**Determination of the biaxial strain in the (100) plane that yields a prescribed band gap in PtSn2SeS5 (Cm)**

The biaxial strain in the (100) plane at which the band gap of PtSn2SeS5 (Cm) reaches 0.897 eV, within 0.005 eV, is sought here by calculations with PBE+D3(BJ) in GPAW. The settings considered here are restricted to 0, +1, +2 and +3 %.

At 0 %, a value of 0.819 eV is obtained. The first calculation used the setting at one end of the range and gave a value below the target. The search was accordingly restricted to the remaining side, where +2 % yielded 0.900 eV. The result is therefore sufficiently close to the target of 0.897 eV, and no further runs were needed.